## The minimum direct gap of MoTe2 (P6_3/mmc) as a function of biaxial strain in the (0001) plane

This section locates, by HSE06@PBE calculations in GPAW, the biaxial strain in the (0001) plane for which the minimum direct gap of MoTe2 (P6_3/mmc) equals 1.354 eV within 0.010 eV. Structural relaxation had been carried out with rev-vdW-DF2 before the present calculations. Calculations are available only at -1.5, -0.75, 0, +0.75 and +1.5 %.

We begin at 0 %, which gives 1.465 eV. A single run leaves the direction open, and the value is above the target. We therefore calculate at −1.5 % as well and obtain 1.562 eV. The linear estimate from the last two runs places the target near +1.72 %. We run at +1.5 %, the closest available setting, and obtain 1.358 eV. With this, the search for 1.354 eV is complete after three runs.

The runs described above are listed below in the order in which they were made.

```
strain (%)  minimum direct gap (eV)
0                             1.465
−1.5                          1.562
1.5                           1.358
```